## Crystals of space group P3m1: selection of a candidate by maximum zone-centre phonon frequency without LO shift

Among 16 crystals of space group P3m1, one with a maximum zone-centre phonon frequency without LO shift within 30.00 cm⁻¹ of 903.06 cm⁻¹ is sought. Calculations are performed with PET-OMAD-S in UPET for a single candidate at a time. For all candidates, the mean atomic mass is available in advance, as shown below.

```
candidate    mean atomic mass (u)
Zn6Cd2SeS7                   57.5
CaGaSiH                      34.7
Al2InSbP2                    58.7
AlGa2Sb2As                   80.8
AlGa5Bi6                    135.8
Si2Ge3Sn3                    78.8
Ga3SbP2                      65.5
HfSi3C4                      38.8
Al2Ga4Sb3P3                  65.9
MgCd2S3                      57.6
Si3Sn2C3                     44.7
MgSiN2                       20.1
Ga2InBiN2                    81.9
Ta2NbCN2                     82.5
ZnGeN2                       41.5
Al6As5P                      47.3
```

The choice of candidates is guided by earlier results for crystals of space group P3m1, in which a higher mean atomic mass mostly accompanies a lower maximum zone-centre phonon frequency without LO shift. Starting with Si2Ge3Sn3, one obtains a maximum zone-centre phonon frequency without LO shift of 363.69 cm⁻¹. As the result falls short of the target, the next candidate should have a lower mean atomic mass. CaGaSiH, at 34.7 u, is chosen and yields 1136.63 cm⁻¹. A straight line through the last two results puts the target at a mean atomic mass of about 48.0 u. Of the remaining candidates, Al6As5P comes closest, at 47.3 u, and gives 433.85 cm⁻¹. Drawing a straight line through the two most recent results, one expects the target at a mean atomic mass of roughly 38.9 u. Among those left, HfSi3C4 (38.8 u) is nearest, and its result is 891.85 cm⁻¹. This crystal therefore meets the target of 903.06 cm⁻¹, and the search concludes after four runs.